### A screen of crystals that contain lithium by elastic constant C44

The target is an elastic constant C44 of 12.0 GPa, within 1.0 GPa. There are 10 crystals that contain lithium to choose from. Candidates are calculated one by one, using WC in SIESTA. The volume per atom of every candidate is known from earlier calculations. Here they are.

```
candidate            volume per atom (Å³)
Li4AsH (I4_1/a)                    14.998
CaLiSb (P4/nmm)                    24.532
Li2Lu (cubic Laves)                21.613
LiH (rock salt)                     8.026
Li2La (cubic Laves)                25.242
LiBeP (P4/nmm)                     12.931
Li2Pt (P6/mmm)                     13.379
LiHgSnSb2 (P-4m2)                  29.909
Li2HgSiSe4 (I-42m)                 23.558
Li2Zn (P6/mmm)                     14.468
```

For crystals that contain lithium, earlier results link two properties. When the volume per atom is larger, the elastic constant C44 is mostly lower. The search follows this trend.

Li2Pt is calculated first. The result is 19.4 GPa.

Too high. The next candidate needs a larger volume per atom. That is Li2Zn, at 14.468 Å³. Its result is 12.4 GPa.

This is the crystal we were looking for.